## Adjusting strain along [111] under uniaxial stress to reach a target mean nearest-neighbour distance for HfSiO4 (F-43m)

Goal: a mean nearest-neighbour distance of 1.678 Å for HfSiO4 (F-43m), within 0.001 Å, by adjusting the strain along [111] under uniaxial stress. All runs use PET-OMat-S in UPET. Runs are possible at -3.6, -2.4, -1.2 and 0 %, and at no settings outside this list.

The run at 0 % comes first and gives 1.684 Å. At this point the result was too high. It is known that stretching a crystal usually moves its atoms apart, so the next run used -2.4 % and gave 1.678 Å. That is within the tolerance, so the search stops here.